What biaxial strain in its plane gives GePbTeC (single layer) a film height of 5.748 Å, within 0.006 Å? SevenNet-0 calculations in SevenNet provide the answer. The choice is limited to -2, -1, 0, +1 and +2 %, since runs are possible only there.

A first run at 0 % yields 5.718 Å.

This is too low, and one run does not show which way to go, so a second run follows at −1 %. It gives 5.747 Å. This is within the tolerance, so the search ends after two runs.